Question: which of 9 crystals of three elements has a minimum direct gap of 1.596 eV, within 0.100 eV? We calculate the minimum direct gap with G0W0@PBE in VASP 6.6.1, one candidate at a time. The crystal structures were relaxed beforehand with PBEsol, a different method from the one used here. Known beforehand, the mean atomic mass of the candidates:

```
candidate         structure  mean atomic mass (u)
CaMgGe         half-Heusler                 45.67
CsPbI3               P4/mbm                144.16
CsCaF3     cubic perovskite                 46.00
In2Ge2O7               C2/m                 44.26
InHF2                P4/mmm                 38.46
ZrTiS4                  I-4                 44.56
ZrSO                 P4/nmm                 46.43
TlBiS2                 R-3m                119.37
HfGe3O8                Immm                 43.70
```

Earlier results on crystals of three elements link the two properties. Where the mean atomic mass is higher, the minimum direct gap is mostly smaller, and this guides which candidate to try.

The first run, for InHF2, gives 4.847 eV. The result is above the target, so we move to a higher mean atomic mass. ZrSO has 46.43 u and gives 1.526 eV. That matches the target of 1.596 eV, so this crystal is the one, found after two runs.